### Target density of states near the Fermi level in crystals of space group Pm that contain germanium

We calculate the density of states near the Fermi level of 16 crystals of space group Pm that contain germanium one after the other with revTPSS in VASP, until a value lies within 0.006 states/eV per atom of 0.375 states/eV per atom. Lattice parameters and atomic positions were fixed at the values from an r2SCAN relaxation.

Known values of mean atomic mass for all candidates:

```
candidate    mean atomic mass (u)
ZrTi3Si3Ge                     49
Co3NiSi3Ge                     49
NiIr3Si3Ge                     99
CoPt3Si3Ge                    100
PdPt3Si2Ge2                   112
Ni4SiGe3                       60
NiPt3Si3Ge                    100
PdPt3Si3Ge                    106
NiPd3Si3Ge                     67
ZrTa3Si3Ge                     99
Pt4SiGe3                      128
Pd3PtSi2Ge2                    89
NiRu3Si3Ge                     65
Pt4Si3Ge                      117
ZrHf3Si3Ge                     98
Ni3PtSi3Ge                     66
```

Earlier results for crystals of space group Pm that contain germanium show that those with a higher mean atomic mass mostly have a lower density of states near the Fermi level. This guides the choice of candidates. The first candidate is Ni3PtSi3Ge, with a density of states near the Fermi level of 0.294 states/eV per atom. Below target, so the search moves to ZrTi3Si3Ge, with a lower mean atomic mass (49 u), and obtains 0.377 states/eV per atom. With this result the crystal in question is found, after two runs.